A screen of crystals of space group Imm2 for a chosen density

Among 9 crystals of space group Imm2, we looked for one with a density of 7.44 g/cm³, within 0.04 g/cm³. The density was calculated with r2SCAN+D3(BJ) in the unnamed plane-wave code, candidate by candidate. The table below lists the known mean atomic mass of each candidate.

| candidate | mean atomic mass (u) |
|---|---|
| Al2GaAsP2 | 43.43 |
| WMo3S8 | 60.68 |
| Nb3MoS8 | 52.60 |
| VWMo2S8 | 56.93 |
| WMo3Se8 | 91.95 |
| In5AsP4 | 77.29 |
| ReMo3S8 | 60.88 |
| VMo3S8 | 49.61 |
| ZrHfGa2P4F2 | 57.11 |

The choice followed earlier results for crystals of space group Imm2. In these, the density was mostly higher where the mean atomic mass was higher.

1. We started with VWMo2S8. It gave 5.35 g/cm³.
2. Below the target. A crystal with a higher mean atomic mass was needed. We took In5AsP4 (77.29 u), which gave 4.95 g/cm³.
3. This time the rule of thumb failed. In5AsP4 was further from the target. So mean atomic mass was not all that counted, and we continued. Since we fell short, the next choice is WMo3Se8, with a higher mean atomic mass of 91.95 u. Its result is 7.45 g/cm³.

That result lay within the tolerance. This was the crystal looked for, found after three runs.